We look for the biaxial strain in the (0001) plane that brings the volume per atom of CoRu3 (P-6m2) to 13.25 Å³ (tolerance 0.04 Å³), using PET-OMat-S in UPET. Runs are possible only at -2, -1, 0, +1 and +2 %.

The first run, at -2 %, gives 12.71 Å³. The value so far is too low. Since stretching a crystal usually gives it more volume, the next run uses 0 %. It gives 13.10 Å³. By a straight line through the two latest runs, the target falls at about +0.8 %. The closest setting, +1 %, yields 13.28 Å³. This meets the target of 13.25 Å³ within the tolerance, and the search stops.